# WTe2 (single layer): finding the biaxial strain in its plane that gives a target mean nearest-neighbour distance

At which biaxial strain in its plane does the mean nearest-neighbour distance of WTe2 (single layer) come to 2.7394 Å, within 0.0006 Å? This is determined here by calculations with optB86b-vdW, carried out in VASP. Runs can be performed at -1, -0.5, 0, +0.5 and +1 %, and at no settings in between.

The search begins at 0 %, with a result of 2.7331 Å. At this point the result is too low. It is known that stretching a crystal usually moves its atoms apart. This points the search toward +0.5 %, where the value is 2.7361 Å. From the last two runs, a linear estimate puts the target at about +1.05 %. The closest setting available is +1 %, and there the result is 2.7391 Å. The value is close enough to the target, and the search ends after three runs.